Calculations with MACE-MPA-0+D3(BJ) in MACE 0.3.16 were used to determine at which biaxial strain in the (111) plane the mean nearest-neighbour distance of YN (rock salt) came to 2.427 Å, within 0.001 Å. Only the settings -1.5, -1, -0.5 and 0 % were available for the runs.

At 0 %, the first run gave 2.439 Å. At this stage the result was too high. It is known that stretching a crystal usually moves its atoms apart, so the search moved to −0.5 %. There the value was 2.433 Å. Drawing a straight line through the last two results placed the target near −1.00 %. The closest setting available was −1 %, and it gave 2.427 Å. That value was close enough to 2.427 Å, and no further runs were made. In total the search took three runs.

The complete sequence of runs is summarised in the table that follows.

\begin{tabular}{lr}
\hline
strain (\%) & mean nearest-neighbour distance (Å) \\
\hline
0 & 2.439 \\
-0.5 & 2.433 \\
-1 & 2.427 \\
\hline
\end{tabular}